We want the biaxial strain in the (001) plane at which the volume per atom of KMgH3 (cubic perovskite) comes to 13.306 Å³, give or take 0.020 Å³, and we are finding it with PBE in ABINIT 10.8.3. We can carry out the calculations at -0.75, 0, +0.75 and +1.5 %, and at no other settings.

The first run, at 0 %, gives 13.035 Å³. So far the result is too low. Since stretching a crystal usually gives it more volume, we moved to +0.75 % next, and that gave 13.173 Å³. Drawing a straight line through the last two results puts the target near +1.47 %. We ran the closest available setting, +1.5 %, and got 13.315 Å³. This meets the target of 13.306 Å³ within the tolerance, and the search is finished.

The table below lists every run described above, in the order in which it was done.

| strain (%) | volume per atom (Å³) |
|---|---|
| 0 | 13.035 |
| 0.75 | 13.173 |
| 1.5 | 13.315 |